**Search over biaxial strain in the (001) plane for a target mean nearest-neighbour distance in CaTiB4C4 (P4/m)**

At which biaxial strain in the (001) plane does the mean nearest-neighbour distance of CaTiB4C4 (P4/m) come to 1.686 Å, within 0.002 Å? Calculations with PBEsol in GPAW 26.7.0 give the answer. Calculations are available only at the following settings: -3, -2, -1 and 0 %.

At 0 %, the first run gives 1.714 Å.
At this point the result is too high. It is known that stretching a crystal usually moves its atoms apart. The search therefore continues with -1 %, and the value becomes 1.699 Å.
A straight line through the last two runs reaches the target at about -1.9 %. The nearest setting available is -2 %, which gives 1.685 Å.
Since this is within the tolerance, the search is complete.